For a set of 10 crystals that contain hafnium, the task is to find one with a formation energy of -1.31 eV/atom, within 0.05 eV/atom. Candidates are calculated one by one with optB88-vdW in CP2K. Earlier calculations provide the mean nearest-neighbour distance of each candidate, as listed below.

```
candidate          mean nearest-neighbour distance (Å)
ZrHfTi2Te8 (P2/m)                                 2.85
HfSn3Se4S4 (Pm)                                   2.65
Hf2NbMoC4 (R3m)                                   2.25
HfSiGe (Fdd2)                                     2.70
Hf4TeSe2S5 (Cm)                                   2.59
Zr3HfN4 (Cmmm)                                    2.27
Zr2HfTaSe8 (P2/m)                                 2.66
ZrHfTi2Se8 (P2/m)                                 2.64
ZrHfTi2S8 (P2/m)                                  2.50
ZrHfBr4Cl4 (P2)                                   2.47
```

Among crystals that contain hafnium, a larger mean nearest-neighbour distance has mostly come with a higher formation energy in earlier results. The search used this to decide which candidate to try.

We start with ZrHfTi2S8, which gives a formation energy of -1.69 eV/atom. Since the value is too low, the next candidate is ZrHfTi2Se8, with a larger mean nearest-neighbour distance of 2.64 Å. Its result is -1.29 eV/atom. This crystal is therefore the one the search was looking for.